Calculations with PBEsol in the unnamed code search 9 crystals of space group Pmm2 that contain sulfur for a formation energy of -0.58 eV/atom, within 0.04 eV/atom. One candidate is calculated at a time.

The table below gives the known mean atomic mass of every candidate.

\begin{tabular}{lr}
\hline
candidate & mean atomic mass (u) \\
\hline
MgZr2PbS6 & 60.6 \\
LaNbPb2S5O & 82.3 \\
SrZr2PbS6 & 67.0 \\
LaNbPb2S3O3 & 79.0 \\
ScGeBiTe2S2 & 92.3 \\
InCuSeS & 72.3 \\
GePbTeS & 109.9 \\
CaZr2PbS6 & 62.2 \\
ZnHgSeS & 94.3 \\
\hline
\end{tabular}

Earlier results for crystals of space group Pmm2 that contain sulfur show that those with a higher mean atomic mass mostly have a higher formation energy. This trend guided the choice of candidates. First, MgZr2PbS6 is tried. It gives a formation energy of -1.15 eV/atom. The value is too low. The search moves to a higher mean atomic mass. LaNbPb2S3O3, with 79.0 u, gives -1.60 eV/atom. LaNbPb2S3O3 does not follow the rule of thumb. Its result lies further from the target. Other factors besides the mean atomic mass play a part. The search continues. A higher mean atomic mass is sought next because the value is too low, and ZnHgSeS, with a mean atomic mass of 94.3 u, gives -0.45 eV/atom. By a linear estimate, the target lies at a mean atomic mass of about 92.6 u. The nearest candidate left is ScGeBiTe2S2 (92.3 u). It gives -0.57 eV/atom. This crystal is therefore the one sought.